# Target mean nearest-neighbour distance for YCuO2 (P6_3/mmc): search over the strain along [0001] under uniaxial stress

For YCuO2 (P6_3/mmc), the strain along [0001] under uniaxial stress is to be found at which the mean nearest-neighbour distance comes to 1.932 Å, with a tolerance of 0.001 Å. The runs are done with PBEsol in SIESTA. Runs can be performed at the following settings only: -1.6, -0.8, 0, +0.8 and +1.6 %.

The first run is made at +1.6 %, and 1.944 Å is obtained. It is known that stretching a crystal usually moves its atoms apart. With the current value too high, the search was therefore moved to +0.8 %, which gave 1.937 Å. A straight line through the last two runs reaches the target at about +0.23 %. The nearest available setting, 0 %, gives 1.931 Å. The target of 1.932 Å is reached within the tolerance. No further settings were tried.